The question addressed here is at which strain along the line at right angles to a shortest lattice vector under uniaxial stress the minimum optical phonon frequency of C (single layer) reaches 823.76 cm⁻¹, within 0.50 cm⁻¹, and calculations with LAMMPS 22 Jul 2025 at the LCBOP level are used to answer it. Calculations are available only at 0, +1.2, +2.4 and +4.8 %, so the answer has to be drawn from these settings.

A calculation at 0 % provides the starting value of 820.60 cm⁻¹. A value that is too low at the very end of the range leaves only the settings on one side to be tried, and the search accordingly moved to +2.4 %, where the result was 826.26 cm⁻¹. A straight line through the last two runs reaches the target at about +1.3 %, and the nearest available setting, +1.2 %, gives 823.69 cm⁻¹. As this result falls within the tolerance around the target of 823.76 cm⁻¹, the search stopped at this point.